This section searches 12 crystals of two elements for a mean nearest-neighbour distance of 3.1154 Å within 0.0300 Å, calculating one candidate after another with RPBE in SIESTA. Known mean atomic mass of the candidates:

| candidate | mean atomic mass (u) |
|---|---|
| MgTe (zinc blende) | 76 |
| Al2Cu (P-3m1) | 39 |
| TiC (P6_3/mmc) | 30 |
| ScCd (CsCl type) | 79 |
| AlAs (zinc blende) | 51 |
| NbP (NiAs type) | 62 |
| MoP (WC type) | 63 |
| MgO (Pm-3n) | 20 |
| BN (wurtzite) | 12 |
| MgSi3 (P-6m2) | 27 |
| PtRh (R-3m) | 149 |
| NiS (P4_2/m) | 45 |

For crystals of two elements, earlier results indicate that the mean nearest-neighbour distance is mostly larger where the mean atomic mass is higher. The search uses this as a guide. Calculation begins with NbP, which gives 2.5597 Å. Too low. Next: ScCd, with a higher mean atomic mass (79 u). Result: 3.0959 Å. The target of 3.1154 Å is met by ScCd, at 3.0959 Å, after two runs.